For AlCo (CsCl type), the aim is a strain normal to the plane of 1.60 %, within 0.10 %. The biaxial strain in the (001) plane is varied, and each setting is calculated with PBEsol in the unnamed code. The accessible settings are limited to -1.6, -0.8, +0.8 and +1.6 %.

The initial run is made at -0.8 % and gives 0.76 %. The value so far is too low. It is known that a crystal that is stretched in a plane usually gets thinner across it. The next run therefore uses -1.6 %, which gives 1.66 %. This meets the target of 1.60 % within the tolerance. Two runs were needed in total.